Search over biaxial strain in its plane for a target mean nearest-neighbour distance in AuBr (single layer)

This section determines the biaxial strain in its plane that gives AuBr (single layer) a mean nearest-neighbour distance of 2.4676 Å, within 0.0008 Å, from r2SCAN calculations in VASP 6.6.1. The available settings are limited to -1, 0, +1 and +2 %.

The search begins at 0 %, which gives 2.4775 Å. The result lies above the target, so we probe -1 % to see which way the value moves. This run gives 2.4827 Å. From a straight line through the two most recent runs, the target lies at roughly +1.9 %. At +2 %, the closest available setting, we find 2.4677 Å. This lies within the tolerance of the target, and the search ends here.